A search was made for the biaxial strain in its plane at which the density of states near the Fermi level of NbMoSe4 (single layer) equals 0.669 states/eV per atom to within 0.007 states/eV per atom, using PBEsol as implemented in GPAW. Calculations are available only at -1.6, -0.8, 0, +0.8 and +1.6 %, so the search is confined to these settings.

Starting at -0.8 %, the calculation gives 0.702 states/eV per atom. The value is too high, but the direction of the required change is not yet known. A calculation at +0.8 % gives 0.628 states/eV per atom. From the last two runs, a linear estimate puts the target at roughly -0.09 %. The closest setting that can be used is 0 %, where the value is 0.665 states/eV per atom. That result falls within the tolerance, which brought the search to an end.